This section records a search for the biaxial strain in the (001) plane at which the mean nearest-neighbour distance of Nb2CrCN2 (Immm) equals 2.1565 Å to within 0.0010 Å. All runs used PET-OMat-S in UPET 0.3.1. The answer has to come from runs at 0, +1.2, +2.4 and +3.6 %, as I cannot run at any other setting.

My first run was at 0 %, and the result is 2.1486 Å.

So far the value is too low. Since stretching a crystal usually moves its atoms apart, I moved to +1.2 %, which gives 2.1542 Å.

That was the right direction, but not far enough. The next run, at +2.4 %, gives 2.1604 Å.

The search ends here without a match. +1.2 % and +2.4 % are neighbours among the available settings, and 2.1565 Å lies between their results. Neither result is within the tolerance. Of the two, +1.2 % comes closest with 2.1542 Å. A linear interpolation places the target at about +1.6 %.